## Choosing a crystal with a set density of states near the Fermi level from a group of crystals of space group P4/nmm

I wanted to find out which of 14 crystals of space group P4/nmm had a density of states near the Fermi level of 0.746 states/eV per atom, within 0.030 states/eV per atom. The candidates were calculated one at a time with LDA in SIESTA 5.4.2. For each candidate, the volume per atom was known from earlier calculations. The values were as follows.

```
candidate  volume per atom (Å³)
IrRu                     13.494
TiCu                     13.317
TaPd                     15.684
TaNbN                    12.651
TiAu                     15.946
NaAlSi                   19.767
HfNbN                    13.507
CuMo                     13.286
AlCu                     12.731
WMo                      15.310
ZnSbAsO                  16.540
ZrAg                     18.881
NbRuN                    12.264
NiRu                     11.695
```

For crystals of space group P4/nmm, earlier results had shown that a larger volume per atom mostly went with a lower density of states near the Fermi level. The next candidate was chosen with this in mind. The first calculation was for ZnSbAsO, and the result was 0.122 states/eV per atom. The value was too low. The next candidate therefore had a smaller volume per atom: NiRu, with 11.695 Å³, which gave 1.246 states/eV per atom. A linear estimate from the last two results placed the target at a volume per atom of about 13.850 Å³. The nearest candidate left was HfNbN (13.507 Å³), which gave 0.472 states/eV per atom. A straight line through the last two results put the target at a volume per atom of about 12.866 Å³. Of the remaining candidates, AlCu came closest, with 12.731 Å³, and it gave 0.219 states/eV per atom. With AlCu, the value moved away from the target instead of toward it. This showed that the volume per atom alone did not decide the result, and the search was continued. Because the result was too low, the search turned to a smaller volume per atom. NbRuN, with a volume per atom of 12.264 Å³, gave 0.727 states/eV per atom. This identified the crystal that had been sought, so no more candidates were checked.